### Adjusting biaxial strain in the (10-10) plane to reach a target minimum direct gap in ZnSiN2 (P3m1)

For ZnSiN2 (P3m1), the biaxial strain in the (10-10) plane is varied until the minimum direct gap comes to 0.57 eV within 0.01 eV, with each run calculated by PBEsol in Quantum ESPRESSO. We can run the calculations at -1, 0, +1 and +2 %, and at no other settings.

At 0 %, the first result is 0.77 eV. The result lies above the target. To find out which way to move, a second run is made at +2 %, giving 0.57 eV. After two runs, +2 % gives 0.57 eV, which is close enough to 0.57 eV.